The task is to find the pressure at which Co2NiGe6 (P-3m1) has a change in volume per atom of −6.879 %, within 0.300 %. The calculations use LDA in CP2K 2026.2. Runs are possible only at 3, 6, 9 and 12 GPa.

The search starts at 3 GPa. The result is −2.058 %.

The first run used a setting at one end of the range. Its value was too high. Only settings on one side remain. The next run uses 6 GPa. It gives −3.897 %.

The linear estimate from the last two runs is about 10.9 GPa. The next run uses the nearest available setting, 12 GPa, and gives −7.063 %.

At 12 GPa, the value of −7.063 % meets the target of −6.879 %.